## Looking for a target transverse speed of sound among crystals of space group P3m1

Out of 12 crystals of space group P3m1, we want the one with a transverse speed of sound of 3.975 km/s, give or take 0.070 km/s. Each candidate gets its own r2SCAN run in the unnamed plane-wave code.

We already know the mean nearest-neighbour distance of each candidate from earlier calculations. Here they are.

| candidate | mean nearest-neighbour distance (Å) |
|---|---|
| AlAgS2 | 2.412 |
| Al3Ga3SbAs5 | 2.468 |
| In6SbAs5 | 2.657 |
| HfTiCN | 2.202 |
| MoSiC2 | 1.932 |
| HfNbCN | 2.236 |
| HfRuN | 2.154 |
| AgPdSnSb | 2.750 |
| Al3CuPt | 2.478 |
| Al2CuRh | 2.506 |
| MgZrN2 | 2.085 |
| HfNbN | 2.219 |

For crystals of space group P3m1, a larger mean nearest-neighbour distance mostly goes with a lower transverse speed of sound. That is what earlier results show. So it guides our choice. Start with AlAgS2. It comes out at 2.759 km/s. The value is too low, so we move to a smaller mean nearest-neighbour distance. We take MgZrN2 (2.085 Å) and get 3.977 km/s. This crystal fits. The search ends here.